We searched for the share of Ge replaced by Al that gave TiSiGe (Fdd2) a lattice parameter c of 8.3568 Å, within 0.0010 Å. The calculations used PBEsol in VASP. We could run the calculations at 0, 25, 50, 75 and 100 % and at no other settings.

We started at 75 %. The result was 8.3437 Å.
The value lay below the target. One run could not tell us which way to move. At 50 %, we got 8.3486 Å.
A straight line through the last two runs reached the target at about 8 %. The nearest available setting was 0 %. It gave 8.3574 Å.
That fell within the tolerance. No further run was needed.

All runs described above are collected here, in the order in which they were done.

| share replaced (%) | c (Å) |
|---|---|
| 75 | 8.3437 |
| 50 | 8.3486 |
| 0 | 8.3574 |